**Progress on adjusting thickness of a film with (110) faces to bring the band gap of GaSb (zinc blende) to a target value**

The question for GaSb (zinc blende) is at which thickness of a film with (110) faces its band gap reaches 0.39 eV, within 0.01 eV. We answer it with PBE calculations in VASP 6.6.1. The available settings are 4.4, 8.8, 13.2 and 17.6 Å, and any answer must come from this list.

The search begins at 4.4 Å, with a result of 0.91 eV. The first run already used the setting at the end of the range, and its value came out too high. Only settings on one side remain, so the next run used 13.2 Å, which gave 0.39 eV. That meets the target of 0.39 eV within the tolerance, which ends the search after two runs.